# Determination of the share of Ba replaced by Sr that sets the lattice parameter a of BaAg2As2 (I4/mmm)

Target: a lattice parameter a of 4.42 Å for BaAg2As2 (I4/mmm), within 0.01 Å. Variable: share of Ba replaced by Sr. Method: PET-OMAD-S in UPET. The available settings are restricted to 0, 50, 75 and 100 %.

A first calculation at 100 % gives 4.33 Å. The first run used the outermost setting and gave a value that is too low. Only settings on one side remain, so the next run uses 75 %. It gives 4.38 Å. By a linear estimate through the last two points, the target lies at about 55 %. The next run uses 50 % and yields 4.42 Å. The result matches 4.42 Å within the tolerance. The search ends here.